Which of 11 crystals that contain gallium has a band gap of 3.429 eV, within 0.100 eV? The band gap is calculated for one candidate at a time with WC in FLEUR. Before these calculations, the structures were relaxed with PBEsol.

The mean atomic mass of each candidate is already known:

```
candidate    structure  mean atomic mass (u)
ScAl2GaN4         P3m1                  28.1
TaGa2           P6/mmm                 106.8
GaIn2Cu3Se6      P-4m2                  80.3
Ga3AsP2         Cmc2_1                  57.7
Ti3Ga         P6_3/mmc                  53.3
AlGa2AsP2        I-4m2                  50.5
GaBSbP            Pmm2                  58.3
Al5GaN6           P3m1                  24.1
AlGa2N3          P-3m1                  34.7
Ga2HgSe4           I-4                  93.7
Ga3AlN4          Pm-3m                  36.5
```

Candidates are selected according to a trend among crystals that contain gallium: earlier results show that a higher mean atomic mass mostly goes with a smaller band gap.

For AlGa2N3, the first candidate, the band gap comes out as 1.585 eV. Too low, so the search turns to a lower mean atomic mass, choosing Al5GaN6 (24.1 u), which gives 3.411 eV. This crystal is therefore the one sought, and the search ends.